Target: minimum direct gap of YSc3Al2N6 (C2) at 1.190 eV ± 0.006 eV. Variable: biaxial strain in the (001) plane. Method PBEsol, program CP2K 2026.2. Before the runs, all structures had been relaxed with PBE. Runs are available only at -2, -1, 0, +1 and +2 %.

Start at +1 %. Result: 1.305 eV. Above target, direction unknown from one point. Second run at 0 % gives 1.280 eV.

Still short of the target. Further on at -1 % gives 1.242 eV. From a linear fit to the last two runs, target near -2.4 %. Closest setting -2 % gives 1.191 eV. This is within the tolerance around the target of 1.190 eV, so the search ends here after four runs.